Finding the share of Co replaced by Rh at which Co3Ir (Pmm2) has the desired mean nearest-neighbour distance

Calculations with PBE, run in Quantum ESPRESSO, are used to find the share of Co replaced by Rh that gives Co3Ir (Pmm2) a mean nearest-neighbour distance of 2.66 Å within 0.01 Å. The available settings are limited to 0, 33.3, 66.7 and 100 %, and no runs can be made at other values.

Starting at 100 %, the result is 2.71 Å. Since the first run was made at an extreme setting and returned a value that was too high, the search can continue in one direction only. The next run used 66.7 % and gave 2.66 Å. The result lies within the tolerance of the target value, so the search is complete after two runs.